Finding the biaxial strain in the (100) plane that gives MgSnPb4S6 (P2/m) the wanted density

Using PBE in GPAW 26.7.0, I searched for the biaxial strain in the (100) plane at which the density of MgSnPb4S6 (P2/m) equals 6.336 g/cm³, within a tolerance of 0.005 g/cm³. The calculations can only be carried out at 0, +0.5, +1 and +1.5 %, so the answer is limited to these settings.

The starting point was 0 %, where the result was 6.405 g/cm³. With the result too high, I relied on the fact that stretching a crystal usually lowers its density. That points towards +0.5 %, which gave 6.370 g/cm³. The last two runs, joined by a straight line, suggest about +0.99 %. At +1 %, the nearest setting available, the result was 6.335 g/cm³. With this result the target is met within the tolerance, after three runs.